# Finding the strain along a shortest lattice vector under uniaxial stress at which W2MoS6 (single layer) reaches a target mean nearest-neighbour distance

We sought the strain along a shortest lattice vector under uniaxial stress at which the mean nearest-neighbour distance of W2MoS6 (single layer) reaches 2.393 Å, within 0.001 Å, using PBEsol calculations in GPAW. Only the settings 0, +1.2, +2.4 and +4.8 % are accessible in the present set of runs.

A first calculation at 0 % results in 2.395 Å. +2.4 % was tried next, because the first run, made at the end of the range of settings, gave a value that was too high and left candidates on one side only. It gave 2.390 Å. A straight line through the last two runs reaches the target at about +1.0 %. The nearest available setting, +1.2 %, gives 2.393 Å. This lies within the tolerance, and the search for 2.393 Å ended after three runs.